## Which of the crystals that contain cadmium had the wanted band gap

Which of 9 crystals that contain cadmium had a band gap of 3.1 eV, within 0.1 eV? The band gap was calculated for one candidate at a time with r2SCAN+rVV10 in the unnamed plane-wave code. The atomic positions and cells came from an earlier relaxation with r2SCAN. The table gives the mean atomic mass of each candidate, known in advance.

| candidate | structure | mean atomic mass (u) |
|---|---|---|
| Zn2CdTe2O | Cm | 86 |
| Zn2CdTe2Se | Cm | 96 |
| Zn2Cd2HgS5 | R3m | 72 |
| MnCd3S4 | Pmm2 | 65 |
| MnCd3Te4 | Pmm2 | 113 |
| CdHg2Te2Se | P3m1 | 141 |
| CdHClO | P6_3mc | 41 |
| Cd5TeSeS3 | R3m | 86 |
| Zn2CdHg3Se3S3 | P31m | 98 |

This rule held for crystals that contain cadmium in earlier results: those with a higher mean atomic mass mostly had a smaller band gap. It shaped the order of the search.

The first candidate was Cd5TeSeS3, with a band gap of 0.2 eV.

Since the value was below the target, CdHClO was tried next, with a lower mean atomic mass of 41 u. The result was 3.1 eV.

The match was close enough to 3.1 eV, and the search among the crystals ended with this one.